Target: a surface energy of 1.29 J/m², within 0.07 J/m², among 13 films that contain manganese. Each candidate is calculated with MACE-MPA-0 in MACE, one after the other.

Earlier calculations give the mean nearest-neighbour distance of each candidate, listed below.

| candidate | crystal structure | film | mean nearest-neighbour distance (Å) |
|---|---|---|---|
| MnNi2Sn(110) | Heusler | 6.3 Å | 2.55 |
| Mn2FeSn(100) | Ama2 | 6.4 Å | 2.61 |
| VMnSi4(100) | C2/m | 3.8 Å | 2.42 |
| MnBe2Co(110) | Heusler | 3.7 Å | 2.24 |
| MnGaFePt(110) | F-43m | 8.5 Å | 2.57 |
| NbMnSi2(001) | P2_1 | 14.3 Å | 2.39 |
| NaMnSb(100) | P4/nmm | 10.8 Å | 2.84 |
| TiMnCo2(110) | Heusler | 4.1 Å | 2.37 |
| Mn2B(101) | I4/mcm | 4.7 Å | 2.10 |
| MnAlNiSi(110) | F-43m | 4.0 Å | 2.43 |
| Mn2Co(001) | Fmmm | 6.0 Å | 2.40 |
| Y2Mn2AlSb(010) | Amm2 | 5.9 Å | 2.73 |
| YMnAs2(100) | P4/nmm | 3.9 Å | 2.57 |

Among films that contain manganese, a larger mean nearest-neighbour distance mostly goes with a lower surface energy, according to earlier results. This guides the choice of candidates.

The first run, for VMnSi4(100), yields a surface energy of 1.77 J/m². The result lies above the target. Next is MnNi2Sn(110), whose mean nearest-neighbour distance of 2.55 Å is larger, and the calculation gives 1.26 J/m². That is within the tolerance, which ends the search with this crystal.